Runs with WC in SIESTA 5.4.2 are used to determine the biaxial strain in the (0001) plane at which ZrHfSeC (R3m) has a density of 9.425 g/cm³, within 0.030 g/cm³. Runs can be carried out at -2.4, -1.2, 0, +1.2 and +2.4 %, and nowhere in between.

The first run, at +2.4 %, gives 9.013 g/cm³.

At this stage the result is too low. It is known that stretching a crystal usually lowers its density, so the search moved to +1.2 %, which gave 9.154 g/cm³.

A straight line through the last two runs reaches the target at about -1.1 %. The nearest available setting is -1.2 %, which gives 9.445 g/cm³.

The result is within the tolerance, and no further runs are needed.